The question is which of 17 crystals of four elements has a maximum zone-centre phonon frequency without LO shift of 333.1 cm⁻¹, within 20.0 cm⁻¹. We calculate the maximum zone-centre phonon frequency without LO shift with PBEsol in VASP, one candidate at a time.

The table below lists the bulk modulus of each candidate, taken from earlier calculations.

| candidate | bulk modulus (GPa) |
|---|---|
| InCdPS (R3m) | 64 |
| In4SbP2N (Pmm2) | 66 |
| BaZr2PbO6 (Pmm2) | 145 |
| Sc2AlInN4 (R3m) | 213 |
| Sr2TiPbO6 (Fm-3m) | 153 |
| HfTaAlC (P-6m2) | 178 |
| In2BSbAs2 (Imm2) | 64 |
| CuAgPdGe (F-43m) | 141 |
| SrTaNO2 (P4mm) | 158 |
| YScAl2O6 (P4/mmm) | 216 |
| Al2GaAs2P (I-4m2) | 76 |
| ScGaAg2S4 (I-42m) | 70 |
| ScAg2BiS4 (P2/m) | 78 |
| SrCuPdGe2 (I-4m2) | 87 |
| Al3CuP2S2 (P-4m2) | 89 |
| Sr2TiGeO6 (Fm-3m) | 186 |
| Ba2CuIO2 (R-3m) | 44 |

Earlier results for crystals of four elements show that those with a higher bulk modulus mostly have a higher maximum zone-centre phonon frequency without LO shift. We use this to guide the choice of candidates. For the first candidate, Sr2TiGeO6, the result is 810.5 cm⁻¹. The result is above the target, which points to a crystal with a lower bulk modulus. Next is InCdPS (64 GPa), giving 313.4 cm⁻¹. This crystal meets the target within the tolerance, so no further candidates were needed after two runs.